# Finding the pressure that gives ZnSe (wurtzite) a target lattice parameter c

We look for the pressure that brings the lattice parameter c of ZnSe (wurtzite) to 6.5793 Å, with a tolerance of 0.0040 Å. Each run uses PET-OMat-S in UPET. Only the settings 0, 0.5, 1 and 2 GPa are available for runs.

Run one uses 0 GPa and returns 6.6484 Å. So far the result is too high. We know that pressure usually shortens the lattice parameters. This tells us which side to search, and the next run uses 1 GPa, which gives 6.6112 Å. Drawing a straight line through the last two results puts the target near 1.86 GPa. The run at 2 GPa, the nearest setting, gives 6.5775 Å. That meets the target within the tolerance. The search ends here, after three runs.